Using PBEsol in VASP, we seek the pressure for which the lattice parameter b of Co2CuPtO4 (P2/c) comes to 5.5333 Å, allowing a tolerance of 0.0040 Å. Runs were possible at 0, 2, 4 and 6 GPa and at no other settings, which limits the question to these points.

We begin at 0 GPa, which yields 5.5907 Å. The value so far was too high. Because pressure usually shortens the lattice parameters, the next run used 4 GPa, which gave 5.5460 Å.

The straight line through the two latest points crosses the target at about 5.1 GPa, and the nearest available setting, 6 GPa, yields 5.5251 Å. Although the results for the adjacent settings 4 GPa and 6 GPa enclose the target of 5.5333 Å, both lie outside the tolerance, so the search found no suitable setting. The closest is 6 GPa, with 5.5251 Å, and a straight-line estimate puts the crossing at about 5.2 GPa.

All of these runs are collected in the following table in the order in which they were carried out.

| pressure (GPa) | b (Å) |
|---|---|
| 0 | 5.5907 |
| 4 | 5.5460 |
| 6 | 5.5251 |